For Ag (fcc), the question is which pressure gives a mean nearest-neighbour distance of 2.8049 Å, within 0.0030 Å. Calculations with PBEsol, run in VASP 6.6.1, are used to answer it. Calculations are available only at the following settings: 0, 3, 6 and 9 GPa.

At 0 GPa, the starting point, the result is 2.8656 Å. The value so far is too high. Since pressure usually brings the atoms closer together, the next setting to try is 6 GPa, which gives 2.8234 Å. A straight line through the last two runs reaches the target at about 8.6 GPa. The nearest available setting is 9 GPa, which gives 2.8057 Å. This is close enough to 2.8049 Å to stop, after three runs in total.